## Transverse speed of sound across crystals of space group P3m1: progress toward a match

We have been working through 11 crystals of space group P3m1 to find one with a transverse speed of sound of 3.864 km/s, within 0.080 km/s, by calculating the transverse speed of sound of each candidate in turn with PBEsol in the unnamed plane-wave code.

The table below gives the mean atomic mass of each candidate, which was known before the search began.

| candidate | mean atomic mass (u) |
|---|---|
| Ga6As5P | 68.7 |
| Cd2Hg2Te3Se | 136.0 |
| BaSrPbF6 | 60.7 |
| Zn5CdTe3Se3 | 88.3 |
| TaVN | 82.0 |
| HfNbCN | 74.4 |
| AlGa3PN3 | 38.6 |
| ZrCuN2 | 45.7 |
| Nb2WCN2 | 68.3 |
| Al2Ga4P3N3 | 39.0 |
| AlGa2In3As6 | 80.0 |

Since earlier work on crystals of space group P3m1 found that a higher mean atomic mass usually accompanies a lower transverse speed of sound, the candidates were chosen with this in mind.

We began with ZrCuN2 and obtained a transverse speed of sound of 3.301 km/s. This is too low, so we turned next to a crystal with a lower mean atomic mass, namely AlGa3PN3, whose mean atomic mass is 38.6 u. It gave 4.008 km/s. From a linear estimate based on the last two results we expected the target near a mean atomic mass of 40.0 u, so we took Al2Ga4P3N3, the closest remaining candidate at 39.0 u, and obtained 3.812 km/s. With this result the sought crystal had been found, and no further candidates were examined.